**The volume per atom of ZrTiSe4 (P-4m2) as a function of pressure**

For ZrTiSe4 (P-4m2), the volume per atom depends on the pressure. We look for the setting that gives 21.491 Å³, within 0.040 Å³, using PBEsol in VASP. Not every setting can be computed. The runs are limited to 0, 1, 2 and 3 GPa.

The search begins at 0 GPa, and this run gives 21.982 Å³. Here the result is too high. Since pressure lowers the volume per atom, we can tell where to look rather than guess. The next run uses 1 GPa, and it yields 21.732 Å³.

A straight line through the last two runs reaches the target at about 2.0 GPa. The nearest available setting is 2 GPa, which gives 21.498 Å³. That is close enough to 21.491 Å³, and we can stop here.

All runs mentioned above are shown in the table below. Their order follows the order of the work.

| pressure (GPa) | volume per atom (Å³) |
|---|---|
| 0 | 21.982 |
| 1 | 21.732 |
| 2 | 21.498 |